The task is to find a mean nearest-neighbour distance of 2.91 Å, within 0.04 Å, among 10 crystals of space group Pm-3m. Candidates are calculated one at a time using SevenNet-l3i5 in SevenNet 0.13.0.

The table below lists the mean atomic mass of each candidate, which is already known:

\begin{tabular}{lr}
\hline
candidate & mean atomic mass (u) \\
\hline
Y3TiN4 & 46.3 \\
CoNi3Si8 & 38.3 \\
LuB6 & 34.3 \\
Mn3SnC & 59.1 \\
Sn3PbS4 & 86.4 \\
Ca3GeN & 41.4 \\
Ca3SiN & 32.5 \\
Ca3SnN & 50.6 \\
Sr3MgO & 60.6 \\
VCo3N & 48.3 \\
\hline
\end{tabular}

In earlier results for crystals of space group Pm-3m, the mean atomic mass and the mean nearest-neighbour distance mostly rose together, with a higher mean atomic mass matching a larger mean nearest-neighbour distance. This informs which candidate comes next. We begin with Ca3GeN, which gives 2.61 Å. This is too low, so the next candidate has a higher mean atomic mass: Ca3SnN, with 50.6 u. It gives 2.65 Å. The value is short of the target, so we pick Mn3SnC, whose mean atomic mass is higher at 59.1 u. The calculation gives 2.11 Å. With Mn3SnC, the result moved away from the target despite its mean atomic mass. The mean atomic mass is therefore not all that counts, and we continue. To raise the value, the next candidate has a higher mean atomic mass. This is Sn3PbS4 at 86.4 u, giving 2.94 Å. With this, the crystal that was looked for is found.